**Search over biaxial strain in the (0001) plane for a target volume per atom of GaInSbN (P3m1)**

At which biaxial strain in the (0001) plane does the volume per atom of GaInSbN (P3m1) reach 20.34 Å³, within 0.04 Å³? LDA calculations in CP2K 2026.2 are used to find out. Runs are restricted to -3, -2, -1 and 0 %, with no intermediate settings possible.

The first run, at 0 %, gives 20.98 Å³.

Because stretching a crystal usually gives it more volume, a value that is too high points to −2 % as the next setting. That run gives 20.47 Å³.

The change was in the right direction but too small, so the next run is at −3 %. It gives 20.25 Å³.

The search ends without a match. The results at −3 % and −2 %, which are neighbours among the available settings, bracket 20.34 Å³, yet both fall outside the tolerance. −3 % comes closest, at 20.25 Å³. Linear interpolation puts the target near −2.6 %.